# Locating the pressure at which Ti4Co7Ge6 (Im-3m) reaches a target lattice parameter a

Search over pressure for Ti4Co7Ge6 (Im-3m). Goal: lattice parameter a 7.5083 Å ± 0.0050 Å. Each run uses PBEsol in VASP 6.6.1. Runs are available only at 0, 2, 4, 6 and 8 GPa.

The search begins at 0 GPa, with a result of 7.5596 Å.
The last result was too high. Given that pressure usually shortens the lattice parameters, 4 GPa is chosen next. It yields 7.5101 Å.
The target was 7.5083 Å. This result is within tolerance, and the search stops here.